Among 12 crystals of space group I4mm, a mean nearest-neighbour distance of 2.4232 Å (tolerance 0.0300 Å) is sought. Each candidate is calculated in turn with PBE using VASP 6.6.1.

For all candidates, the mean atomic mass is known beforehand:

\begin{tabular}{lr}
\hline
candidate & mean atomic mass (u) \\
\hline
CdPb2Te2Se & 143.5 \\
Ge4PbTe3Se2 & 103.8 \\
FeCoPt & 103.3 \\
CoCuPt & 105.9 \\
CoNiCu & 60.4 \\
VMo2Si5Ge & 50.7 \\
CoNiPd & 74.7 \\
LaMgScO4 & 38.9 \\
MnFe2Ni2 & 56.8 \\
Cs2CdCl3F & 71.9 \\
Ti2GePbO6 & 47.2 \\
ScAl4Ga2InN8 & 32.5 \\
\hline
\end{tabular}

Earlier results for crystals of space group I4mm show that those with a higher mean atomic mass mostly have a larger mean nearest-neighbour distance. This guides the choice.

First calculated: CoNiCu, at 2.4650 Å.

Since the value is above the target, a candidate with a lower mean atomic mass follows: MnFe2Ni2, at 56.8 u. Result: 2.4386 Å.

The target value 2.4232 Å is met by this crystal, and the search stops.